**A worked search: ionisation energy across films with (11-20) faces**

The task is to find a crystal with an ionisation energy of 4.69 eV among 12 films with (11-20) faces. A result within 0.04 eV counts. We run AM05 in SIESTA, one candidate at a time. Keep in mind where the structures come from. They were relaxed earlier with PBEsol.

We already know the band gap of every candidate from earlier calculations. Here they are.

\begin{tabular}{lrrr}
\hline
candidate & crystal structure & film & band gap (eV) \\
\hline
SiGeSn2(11-20) & R3m & 6.4 Å, H-capped & 1.19 \\
Si3Ge2C(11-20) & P3m1 & 3.6 Å & 0.53 \\
GaCuTeS(11-20) & R3m & 7.9 Å & 0.80 \\
YInTeSe(11-20) & R3m & 4.2 Å & 1.76 \\
Cd2Hg2Te3Se(11-20) & P3m1 & 6.8 Å & 1.65 \\
In2AsN(11-20) & P3m1 & 5.8 Å & 0.44 \\
ZnCdSe2(11-20) & R3m & 10.3 Å & 1.72 \\
AlGaB2N4(11-20) & P3m1 & 5.7 Å & 2.17 \\
Ga3AlN4(11-20) & P3m1 & 4.7 Å & 1.54 \\
Li2TaNbO6(11-20) & R-3 & 7.7 Å & 2.69 \\
GaInSbAs(11-20) & P3m1 & 8.6 Å & 1.10 \\
AlInP2(11-20) & R3m & 8.0 Å & 1.40 \\
\hline
\end{tabular}

We can use a trend seen in films with (11-20) faces. Those with a larger band gap mostly have a higher ionisation energy.

We begin with AlInP2(11-20). Its calculated ionisation energy is 5.32 eV.

Above the target, so the next candidate should have a smaller band gap. GaCuTeS(11-20), at 0.80 eV, gives 4.69 eV.

So this is the crystal that matches the target of 4.69 eV. The search ends.